# The biaxial strain in the (0001) plane at which Li3In2 (R-3m) attains a given volume per atom

To determine the biaxial strain in the (0001) plane at which Li3In2 (R-3m) attains a volume per atom of 18.97 Å³, within 0.04 Å³, a series of PBEsol calculations was carried out in SIESTA. Calculations are available only at -1, -0.5, 0, +0.5 and +1 %, so the search is confined to these settings.

A first run at -0.5 % produces 18.46 Å³. It is known that stretching a crystal usually gives it more volume. As the result so far was too low, the search continued with 0 %, yielding 18.64 Å³.

According to a linear estimate from the last two runs, the target lies near +0.92 %. At +1 %, the nearest setting available, the calculation yields 19.00 Å³. That result falls within the tolerance, which brought the search to an end.